The question is at which biaxial strain in the (111) plane the in-plane stress of Pd (fcc) reaches 3.267 GPa, within 0.400 GPa. Calculations with r2SCAN in GPAW answer it. The set of accessible settings is limited to -1.5, -0.75, +0.75 and +1.5 %.

The first setting is +0.75 %. It yields 1.781 GPa. The last result was too low. It follows from physics that more stretching needs more tensile stress. The search accordingly proceeds to +1.5 %. The run gives 3.402 GPa. This value is within the tolerance around the target of 3.267 GPa. The search is complete after two runs.